Among 14 crystals that contain silicon, we look for an effective electron mass of 0.58 mₑ, within 0.02 mₑ, by computing one candidate at a time with PBEsol in SIESTA 5.4.2.

Earlier calculations give the following values of band gap for the candidates.

| candidate | band gap (eV) |
|---|---|
| CdAg2SiSe4 (I-4) | 0.783 |
| VCoSi (half-Heusler) | 0.547 |
| Si3SnO8 (Immm) | 3.151 |
| ZrSi2SnO8 (Immm) | 2.052 |
| ZrSi2O6 (C222) | 5.143 |
| SiGe5N8 (I-4) | 2.056 |
| ZrSiGeO6 (P2) | 4.423 |
| Si3SnO8 (R3m) | 2.987 |
| ZnHgSiS4 (I-4) | 1.874 |
| HfSi2GeO8 (P2/m) | 1.809 |
| HfSi4GeN8 (Pm) | 2.625 |
| Si5SnN8 (Pm) | 2.821 |
| HfSi2O6 (C222) | 4.999 |
| Si5GeN8 (Pm) | 3.867 |

The choice follows a trend from earlier results: among crystals that contain silicon, a larger band gap mostly comes with a larger effective electron mass. For CdAg2SiSe4, the first candidate, the calculation gives 0.10 mₑ. The value falls short of the target. We therefore choose Si5SnN8, whose band gap is larger at 2.821 eV, and obtain 0.61 mₑ. A linear estimate from the last two results places the target near a band gap of 2.701 eV. The nearest remaining candidate, HfSi4GeN8 with 2.625 eV, yields 0.56 mₑ. The crystal thus meets the target of 0.58 mₑ, and no further candidate is needed.